This entry seeks the share of Zr replaced by Ti at which ZrH2 (I4/mmm) has a maximum zone-centre vibration frequency of 1395 cm⁻¹. A deviation of 4 cm⁻¹ is accepted. The runs use PBEsol in Quantum ESPRESSO. Each run must use one of the settings 0, 25, 75 and 100 %.

At 25 % the result is 1329 cm⁻¹. This falls short of the target. A second setting is tried to see the trend. At 0 % the result is 1317 cm⁻¹.

The last change made matters worse. The setting 75 % lies on the other side. It yields 1368 cm⁻¹. More of the same change is needed. At 100 % the value is 1397 cm⁻¹. The result matches the target of 1395 cm⁻¹ within the tolerance. The search stops after four runs.